Finding the pressure at which Ge3Sn3TeSe3S2 (Amm2) has the desired lattice parameter a

Calculations with PBEsol, run in VASP, are used to find the pressure that gives Ge3Sn3TeSe3S2 (Amm2) a lattice parameter a of 5.79 Å within 0.01 Å. The available settings are limited to 0, 0.5, 1 and 1.5 GPa, and no runs can be made at other values.

The search begins at 0.5 GPa, with a result of 5.77 Å.

It is known that pressure usually shortens the lattice parameters. With the current value too low, this points to 0 GPa as the next setting, which gives 5.79 Å.

The run at 0 GPa gives 5.79 Å, which meets the target. Two runs were needed in total.